## A search for a wanted volume per atom among crystals of space group P-6m2

This search covers 8 crystals of space group P-6m2. The target volume per atom is 24.315 Å³, with a tolerance of 0.600 Å³. One candidate at a time is calculated with optB86b-vdW, using VASP 6.6.1.

Before the search, the mean atomic mass is known for all candidates. Here are the values.

```
candidate  mean atomic mass (u)
Ti5C2N3                      31
Cr6GeSn                      63
BSbN2                        40
In2Ni3Sn                     87
GaInTe2                     110
GaInSe2                      86
TiCo6Mo                      62
TaTeS                       114
```

Within crystals of space group P-6m2, crystals with a higher mean atomic mass mostly show a larger volume per atom. This comes from earlier results. It guides which candidate we try.

GaInTe2 is the first candidate. It gives a volume per atom of 33.283 Å³. The value is too high. We therefore choose a crystal with a lower mean atomic mass. That crystal is GaInSe2, with 86 u. It gives 27.327 Å³. This is above the target. A lower mean atomic mass should help. Cr6GeSn has a mean atomic mass of 63 u, and its result is 13.085 Å³. The search ends here without a match. The results so far, together with the rule that guided the search, place the wanted mean atomic mass between 63 u and 86 u. None of the untried candidates has a mean atomic mass in that range. The closest result was that of GaInSe2, at 27.327 Å³.